### Pd2SiGe (Cm): share of Pd replaced by Pt for a specified density

The share of Pd replaced by Pt that brings the density of Pd2SiGe (Cm) to 9.969 g/cm³ ± 0.200 g/cm³ is sought, using LDA in the unnamed plane-wave code. Only the following settings are available for runs: 0, 25, 50, 87.5 and 100 %.

The search begins at 0 %, with a result of 8.766 g/cm³. The opening run at the end of the available range fell short of the target. With one side excluded, 50 % is tried next. It gives 11.082 g/cm³.

The last two runs, joined by a straight line, meet the target at roughly 26 %. The next run is at 25 %: 9.938 g/cm³. The search ends at 25 %: 9.938 g/cm³ meets 9.969 g/cm³, after three runs.